## Which biaxial strain in the (001) plane gives SrCl2 (fluorite) the wanted isotopically pure lattice thermal conductivity at 300 K

The isotopically pure lattice thermal conductivity at 300 K of SrCl2 (fluorite) was to be brought to 4.3 W/(m K), within 0.1 W/(m K), by choosing the biaxial strain in the (001) plane. Each run used PBEsol in VASP. Runs were possible only at -4.5, -3, -1.5 and 0 %.

The search started at -3 %, which gave 3.9 W/(m K).

One run below the target left the direction open, so the next was made at 0 %. It gave 2.8 W/(m K).

A linear estimate from the last two runs put the target near -4.1 %. The run at -4.5 %, the closest setting available, gave 4.3 W/(m K).

As this lay within the tolerance, the search stopped here, having used three runs.